# Search over biaxial strain in the (100) plane for a prescribed minimum optical phonon frequency in Si5Ge3 (Amm2)

Target: a minimum optical phonon frequency of 73.87 cm⁻¹ (tolerance 0.50 cm⁻¹) for Si5Ge3 (Amm2), adjusted through the biaxial strain in the (100) plane. Method: PBEsol, the unnamed code. Within this data set, the setting takes the values -2, -1, 0, +1 and +2 % only.

A first run was made at -2 %. It gives 67.72 cm⁻¹. An end setting was used first and its value is too low. Only one side is left to search, and 0 % comes next, with 73.95 cm⁻¹. This value lies within the tolerance of the target, and the search stops here.